# Matching a target band gap within crystals that contain indium

The search looks among 13 crystals that contain indium for one with a band gap of 3.222 eV, to within 0.100 eV. Candidates are calculated one after the other with HSE06@PBE in GPAW. All structures used here had previously been relaxed with PBEsol. Below, each candidate is listed with its mean atomic mass, which is known beforehand.

```
candidate,structure,mean atomic mass (u)
Y2InN3,C2/m,56
Al2Ga3InN6,P1,38
MgIn2O4,Imma,45
RbInTe2,I4/mcm,114
Al3InN4,Pmmm,31
Al2In3BN6,P31m,41
GaInP2N4O2,P1,33
Al2Ga2In2SbAs5,C2,77
GaInBi2S6,P-6m2,79
Al2In2AsP3,Fmm2,56
AlInHgTe4,I-4,122
Al2GaInO6,Pm,33
In2CdTe4,I-4,122
```

In earlier results for crystals that contain indium, mean atomic mass and band gap have mostly moved in opposite directions, a higher mean atomic mass going with a smaller band gap. This helps decide which candidate to try.

Starting with Al2In3BN6, the band gap comes out at 1.952 eV. That is too low, so a crystal with a lower mean atomic mass comes next: Al3InN4, whose mean atomic mass is 31 u. It gives 3.906 eV. The result is above the target. The next candidate, Al2Ga3InN6, has a higher mean atomic mass of 38 u and gives 3.284 eV. At 3.284 eV, Al2Ga3InN6 meets the target, and the search is complete after three runs.